Finding the right share of Ba replaced by Sr for a chosen effective hole mass in BaSiN2 (Cmce)

For BaSiN2 (Cmce), the aim is an effective hole mass of 0.830 mₑ, within 0.004 mₑ. The question is what share of Ba replaced by Sr gets there, and revPBE+D3(BJ) calculations in CP2K answer it. The structures themselves come from an earlier relaxation with PBEsol. Here the choice is restricted: a run can be set up at 25, 50, 75 and 100 %, but nowhere else.

At 100 %, the starting point, the result is 0.894 mₑ.

With the first run at a limit of the range and its value too high, the remaining candidates all lie on one side. Trying 50 % next gives 0.831 mₑ.

That is within the tolerance, so the search ends after two runs.